For NaNO2 (Imm2), the density should come to 2.23 g/cm³, within 0.03 g/cm³, and the task is to find the pressure that does this. Calculations are made with PBEsol+D3 in SIESTA. For reference, the settings that can be run are 0, 2.5, 5 and 10 GPa. Values in between cannot be computed directly.

Starting at 2.5 GPa, the calculation gives 2.40 g/cm³. So far the result is too high. It is known that pressure raises the density. That points to 0 GPa as the next setting, and it gives 2.22 g/cm³. That is close enough to the target of 2.23 g/cm³, and the search stops after two runs. An interpolation between runs gives about 0.14 GPa for exactly 2.23 g/cm³.